Goal of this search: a volume per atom of 17.29 Å³ for WMoSeS3 (P3m1), with a tolerance of 0.04 Å³. The setting varied is pressure. Calculations use PBE+D3(BJ) in GPAW 26.7.0. Only a limited set of settings is available. It consists of 0, 1, 2 and 3 GPa.

The search begins at 0 GPa, with a result of 17.90 Å³. We know that pressure lowers the volume per atom. The current value is too high. This points to 2 GPa as the next setting. The result is 17.31 Å³. The result matches 17.29 Å³ within the tolerance. We stop here.